**Volume per atom of Co3NiSi8 (Cmmm) as a function of strain along [100] under uniaxial stress**

The target is a volume per atom of 12.888 Å³ for Co3NiSi8 (Cmmm), within 0.010 Å³. To find the strain along [100] under uniaxial stress that gives it, runs with PBE in VASP 6.6.1 were made. Only the following settings are available for the runs: 0, +1.5, +3 and +4.5 %.

A first run at +1.5 % results in 12.970 Å³.

It is known that stretching a crystal usually gives it more volume. As the current value is too high, the next setting is 0 %, and it gives 12.892 Å³. With this, the search is complete after two runs.